## Search among crystals that contain oxygen for a target longitudinal speed of sound

Target: a longitudinal speed of sound of 8.72 km/s, within 0.07 km/s. Candidates: 10 crystals that contain oxygen. Each is calculated in turn with SevenNet-l3i5 in SevenNet 0.13.0. Known volume per atom, taken from earlier calculations, per candidate:

| candidate | structure | volume per atom (Å³) |
|---|---|---|
| AlGa3Cu4O8 | P-3m1 | 11.052 |
| Y2ScAlO6 | P-6m2 | 12.999 |
| Zn4SiGeO8 | I-4 | 12.205 |
| KLaZr2O6 | Pmm2 | 14.768 |
| Sc3Al4GaO12 | R3 | 9.901 |
| Li4ZrTiO6 | C2 | 9.685 |
| Ba2ZrNbO6 | P4/mmm | 14.857 |
| Sr2HfPbO6 | Fm-3m | 14.903 |
| ZrHfTiNbO8 | P2 | 13.638 |
| Sc2SiGeO7 | Cm | 12.325 |

For crystals that contain oxygen, earlier results indicate that the longitudinal speed of sound is mostly lower where the volume per atom is larger. The search uses this to decide which candidate to try.

Ba2ZrNbO6 is calculated first. It gives 6.38 km/s. Too low. Next is a crystal with a smaller volume per atom, Sc3Al4GaO12 at 9.901 Å³. Result: 8.73 km/s. This crystal meets the target. Done.